For Mg2Si (antifluorite), we seek the pressure at which the longitudinal speed of sound comes to 7.880 km/s within 0.010 km/s, using PET-OMAD-S calculations in UPET. Calculations are available only at 0, 2, 4 and 6 GPa, so the answer must be chosen from these settings.

At 0 GPa, the starting point, the result is 7.261 km/s. A value below the target at the extreme first setting leaves only the settings on one side. Of these, 2 GPa comes next and yields 7.668 km/s. The change was in the right direction yet fell short, and 4 GPa is tried next, with 7.883 km/s as the result. With this result inside the tolerance, the search stops.